# Screening crystals of two elements by band gap

One at a time, 8 crystals of two elements are calculated with G0W0@PBE in ABINIT until one has a band gap of 2.27 eV, within 0.20 eV. Before these calculations, each structure was relaxed using r2SCAN+D3(BJ).

Known in advance for every candidate is its mean atomic mass, given here.

| candidate | structure | mean atomic mass (u) |
|---|---|---|
| SiH | P-3m1 | 14.5 |
| HgS | P3_221 | 116.3 |
| HgTe | P3_221 | 164.1 |
| BeCl2 | CdI2 type | 26.6 |
| HgSe | P3_221 | 139.8 |
| HBr | Cmc2_1 | 40.5 |
| ZrSe2 | CdI2 type | 83.1 |
| SnSe2 | P6_3mc | 92.2 |

In earlier results for crystals of two elements, the band gap was mostly smaller where the mean atomic mass was higher. This rule, limited to crystals of two elements, informs the selection. HBr is calculated first and gives 7.17 eV. Above the target, so the search moves to a higher mean atomic mass. HgSe, with 139.8 u, gives 1.40 eV. A straight line through the two latest results meets the target at a mean atomic mass of about 124.8 u. HgS (116.3 u) is the nearest still untried, and it gives 2.25 eV. This is the crystal that was looked for, so the search ends here.